For MnCoAs4 (P2/m), the biaxial strain in the (001) plane is varied until the maximum atomic spin moment comes to 0.581 μB within 0.006 μB. Method: PBEsol, program: VASP 6.6.1. No settings other than -2, -1, 0, +1 and +2 % can be run.

The first run is made at +1 %. Result: 0.653 μB. Above target. To learn the direction, -1 % is tried next: 0.595 μB. The value moved toward the target without reaching it. At -2 %, further along, 0.578 μB is obtained. The result lies within the tolerance of the target, so the search was ended after three runs. The interpolated setting for 0.581 μB is about -1.82 %.